The question is which biaxial strain in the (111) plane brings the mean nearest-neighbour distance of AlAs (zinc blende) to 2.4603 Å, within 0.0004 Å. Calculations with PBEsol in Quantum ESPRESSO answer it. The set of possible settings is limited to -1, -0.5, 0, +0.5 and +1 %.

Run one is at 0 %. It gives 2.4593 Å. So far the result is too low. Since stretching a crystal usually moves its atoms apart, the next setting is +1 %. It gave 2.4611 Å. Fitting a straight line to the last two points puts the target at about +0.56 %. The run at +0.5 %, the nearest option, gives 2.4602 Å. This matches the target within the tolerance. The search ends here.